Calculations with PBE in Quantum ESPRESSO are used to find the share of Al replaced by Ti at which the lattice parameter c of Al2O3 (R-3c) comes to 13.47 Å, within 0.05 Å. The available runs cover 0, 25, 50, 75 and 100 % and nothing in between.

A first run at 100 % returns 14.01 Å. An extreme setting was tried first, and the result was too high. The settings on the far side of it do not exist, so the search turns to 75 %. This run gives 13.93 Å.

The value moved toward the target without reaching it. Going further on, to 50 %, gives 13.45 Å. The value meets the target of 13.47 Å within the tolerance. The search is complete after three runs.